# Setting pressure to reach a given change in volume per atom in Ba3ZrTi2O9 (Cmm2)

Task: find the pressure at which the change in volume per atom of Ba3ZrTi2O9 (Cmm2) reaches −3.8 %, within 0.2 %. Calculations with PET-OMat-S in UPET 0.3.1. Runs are available only at 2.5, 5, 7.5 and 10 GPa.

Initial setting 7.5 GPa, result −5.2 %. To see which way to go from a value that is too low, run at 5 GPa. It gives −3.7 %. Result −3.7 % at 5 GPa, within tolerance. Search ends. Interpolation between the bracketing runs gives about 5.17 GPa for −3.8 %.